**Finding the pressure that gives ScNbO4 (P-4m2) the wanted change in volume per atom**

The task is to find the pressure at which the change in volume per atom of ScNbO4 (P-4m2) reaches -5.2 %, within 0.3 %. We answer this with PBE calculations in VASP 6.6.1. Calculations are limited to this set: 5, 10, 15 and 20 GPa.

Our starting point is 15 GPa, with a result of -7.4 %. That is too low. One run does not tell us which way to go, so we make a second run at 5 GPa, which gives -2.9 %. A linear estimate from the last two runs points to about 10.1 GPa. We take 10 GPa, the closest available setting, and get -5.3 %. The result lies within the tolerance, which completes the search.